This section identifies which of 10 point defects in crystals that contain sulfur has a change in volume per atom of 0.6 %, within 0.1 %. The change in volume per atom is calculated for one candidate at a time with LDA in the unnamed plane-wave code.

The table below lists the distance to the site's neighbours of each candidate, taken from earlier calculations.

```
candidate,crystal structure,defect,mean distance to neighbours (Å)
Zr2SN2,P6_3/mmc,"Sb-doped, cell of 40 atoms",3.0256
Li3PSeS3,Cm,"Br-doped, cell of 64 atoms",2.5219
NbPbS2,P6_3/mmc,"Te-doped, cell of 32 atoms",2.7074
SrCuSO,Pm,"As-doped, cell of 32 atoms",2.2777
Cd7Te2S5,R3m,"Bi-doped, cell of 42 atoms",2.7553
W2Se3S,P3m1,"Cl-doped, cell of 24 atoms",2.4704
MnZnS2,P4/mmm,"Cu-doped, cell of 32 atoms",2.4792
Hg8Te2Se3S3,P3m1,"As-doped, cell of 48 atoms",2.5166
TaAu3Te2S2,Cmm2,"Nb-doped, −0.8% biaxial strain in the (010) plane, cell of 32 atoms",2.3266
MgSnTeS,R3m,"As-doped, cell of 52 atoms",2.7251
```

Earlier results for point defects in crystals that contain sulfur show that those with a larger distance to the site's neighbours mostly have a larger change in volume per atom. This trend guides the choice of candidates.

1. For the first candidate, Sb-doped Zr2SN2, the calculation gives 2.1 %.
2. The value lies above the target. The search therefore moves to Te-doped NbPbS2, with a smaller distance to the site's neighbours of 2.7074 Å, and obtains 1.9 %.
3. This is too high, so a crystal with a smaller distance to the site's neighbours is taken next: Nb-doped TaAu3Te2S2, whose distance to the site's neighbours is 2.3266 Å. It gives -0.1 %.
4. The last two results, taken on a straight line, point to a distance to the site's neighbours of about 2.4599 Å. The closest remaining crystal, Cl-doped W2Se3S with 2.4704 Å, gives -0.7 %.
5. Against the expected trend, Cl-doped W2Se3S gives a result further from the target. The distance to the site's neighbours is evidently not the only factor, and the search goes on. As the result falls short of the target, the next candidate has a larger distance to the site's neighbours. This is Br-doped Li3PSeS3, at 2.5219 Å, which gives 0.6 %.

The result matches the target of 0.6 % within the tolerance, so this is the crystal that was looked for.